Volume per atom of InPd (CsCl type) as a function of biaxial strain in the (001) plane

At which biaxial strain in the (001) plane does the volume per atom of InPd (CsCl type) reach 18.298 Å³, within 0.020 Å³? Calculations with PBE in Quantum ESPRESSO are used to find out. The available settings are limited to 0, +1, +2 and +3 %.

Run one is at 0 % and comes out at 17.966 Å³. The current value is too low. It is known that stretching a crystal usually gives it more volume, so +2 % is the sensible next setting. It gives 18.200 Å³. Drawing a straight line through the last two results puts the target near +2.8 %. We run the nearest available setting, +3 %, and get 18.287 Å³. That falls within tolerance, which finishes the search in three runs.

Below is a summary of all runs, in the same order in which they were carried out.

```
strain (%)	volume per atom (Å³)
0	17.966
2	18.200
3	18.287
```